**Finding the biaxial strain in the (001) plane that gives ScAlN2 (P-4m2) a set volume per atom**

The task: find the biaxial strain in the (001) plane that gives ScAlN2 (P-4m2) a volume per atom of 11.883 Å³, within 0.010 Å³. We calculate with LDA in CP2K 2026.2. The runs exist for -1, 0, +1 and +2 %, and for no other settings.

The first run, at 0 %, gives 11.974 Å³. Here stretching a crystal usually gives it more volume. Our result is too high, so -1 % is the sensible next step. It yields 11.878 Å³. This is close enough. We end the search here. To hit 11.883 Å³ exactly, the setting would be about -0.95 %, by interpolation between the runs.